Control of the static permittivity of TiZnO3 (R-3) by the strain along [0001] under uniaxial stress

To find where the static permittivity of TiZnO3 (R-3) equals 26.9 within 0.1, we vary the strain along [0001] under uniaxial stress and calculate each setting with PBEsol in the unnamed code. We compute this quantity only at 0, +0.75, +1.5 and +2.25 %.

Starting at 0 %, we obtain a value of 26.0. Because the first run sits at an extreme setting and its value falls short of the target, every remaining candidate lies on one side. The next run uses +0.75 % and yields 26.3. From a linear estimate, the target lies at about +2.25 %. The nearest setting we can use is +2.25 %, and it yields 26.9. This run satisfies the tolerance and completes the search.

The complete set of runs, in the order we ran them, is as follows.

```json
[
  {"strain (%)": 0, "static relative permittivity": 26.0},
  {"strain (%)": 0.75, "static relative permittivity": 26.3},
  {"strain (%)": 2.25, "static relative permittivity": 26.9}
]
```